The aim is to find the biaxial strain in the (11-20) plane at which the mean nearest-neighbour distance of CoAg (WC type) reaches 2.637 Å, within 0.002 Å. This is determined by calculations with PBEsol in VASP 6.6.1. Runs can be performed at -3, -2, -1 and 0 %, and at no other setting.

A first calculation at 0 % gives 2.664 Å.

It is known that stretching a crystal usually moves its atoms apart. As the value was too high, the search moved to -1 %, and the result was 2.651 Å.

A straight line through the last two runs reaches the target at about -2.1 %. The nearest available setting is -2 %, which gives 2.638 Å.

The deviation from the target is within the tolerance. The search therefore ends.